We ask at which biaxial strain in the (001) plane the density of FeNi2Mo (Pmmm) reaches 8.97 g/cm³, within 0.02 g/cm³. MACE-MPA-0 calculations in MACE answer this. Calculations are available only at 0, +1, +2 and +3 %.

At 0 %, the result is 9.09 g/cm³. The current result is too high. It is known that stretching a crystal usually lowers its density. The search therefore moves to +1 %, which gives 8.98 g/cm³. This value is close enough to 8.97 g/cm³. The search is complete after two runs.